At which pressure does the lattice parameter a of MgNi3C (Pm-3m) come to 3.7340 Å? The tolerance is 0.0030 Å. Runs are done with PBEsol in Quantum ESPRESSO. The available settings are 0, 3, 6, 9 and 12 GPa. No others can be run.

Starting point: 0 GPa. Result: 3.7730 Å.

Current value: too high. Since pressure usually shortens the lattice parameters, the search moves toward 6 GPa. The run at 6 GPa gives 3.7354 Å. The value is within the tolerance. The target was 3.7340 Å. Runs made: two runs.